The search covers 10 crystals of four elements and looks for a minimum direct gap of 4.65 eV, allowing 0.10 eV. Candidates are calculated singly with G0W0@PBE, using VASP 6.6.1. These calculations start from structures relaxed in a preceding step with PBEsol. The table below gives the mean atomic mass of each candidate, which is available before the search begins.

| candidate | structure | mean atomic mass (u) |
|---|---|---|
| Li2YInO4 | I-4m2 | 35.20 |
| MgScSe2I | I-4m2 | 70.82 |
| LaScAl2O6 | Imm2 | 33.38 |
| K3BaSe2Br | P4/mmm | 70.35 |
| YSc2GaN4 | I4/mmm | 38.07 |
| Cd2PbSeS2 | P3m1 | 95.85 |
| ZrHfSe2O2 | Pmm2 | 76.61 |
| AlGa5As2P4 | Cm | 54.11 |
| KInBrCl | P4mm | 67.32 |
| MgScSe2I | P2/m | 70.82 |

The choice is guided by earlier results for crystals of four elements, where the minimum direct gap is mostly smaller when the mean atomic mass is higher.

1. The first calculation, for MgScSe2I (P2/m), yields 2.49 eV.
2. This is too low, so the next candidate should have a lower mean atomic mass. The choice is YSc2GaN4, whose mean atomic mass is 38.07 u, and it gives 1.35 eV.
3. For YSc2GaN4 the value moved away from the target, which the rule of thumb did not predict. The mean atomic mass therefore does not decide the outcome alone, and the search continues. Since the result lies below the target, a crystal with a lower mean atomic mass is taken next: LaScAl2O6, at 33.38 u, which gives 6.03 eV.
4. The linear estimate from the last two results is a mean atomic mass of about 34.76 u. Among those left, Li2YInO4 lies closest (35.20 u) and gives 4.60 eV.

With this value the crystal meets the requirement, and no further candidates need to be calculated.